**Search for the biaxial strain in the (001) plane that sets the mean nearest-neighbour distance of Ba2BiSbO6 (Fm-3m)**

The aim is to find the biaxial strain in the (001) plane at which Ba2BiSbO6 (Fm-3m) has a mean nearest-neighbour distance of 2.2462 Å, within 0.0020 Å. The mean nearest-neighbour distance is calculated with PBEsol+D3 in SIESTA 5.4.2. Calculations are available only at -1.2, 0, +1.2 and +2.4 %.

We start at +2.4 %, which gives 2.2591 Å. It is known that stretching a crystal usually moves its atoms apart. With the value so far too high, the search moves to 0 %, which yields 2.2468 Å. This run is within the tolerance, and the search concludes after two runs.